Selecting from crystals of the 2H-MoS2 type by volume per atom

We have 9 crystals of the 2H-MoS2 type and want one with a volume per atom of 16.32 Å³, within 0.20 Å³. The volume per atom is calculated for one candidate at a time, with PBEsol using the unnamed plane-wave code. The table below gives the known mean atomic mass of each candidate.

| candidate | mean atomic mass (u) |
|---|---|
| SnSe2 | 92.22 |
| SiS2 | 30.74 |
| MoSe2 | 84.63 |
| WSe2 | 113.93 |
| MoTe2 | 117.05 |
| PtSe2 | 117.67 |
| GeS2 | 45.58 |
| MoS2 | 53.36 |
| SiSe2 | 62.01 |

Among crystals of the 2H-MoS2 type, earlier results show a general pattern: where the mean atomic mass is higher, the volume per atom is mostly larger as well. This helps guide the search. The first candidate is SiSe2, with a volume per atom of 18.85 Å³. This is above the target. A lower mean atomic mass should help. SiS2 has a mean atomic mass of 30.74 u, and its result is 16.51 Å³. With this result the search ends: this crystal is the one that was looked for.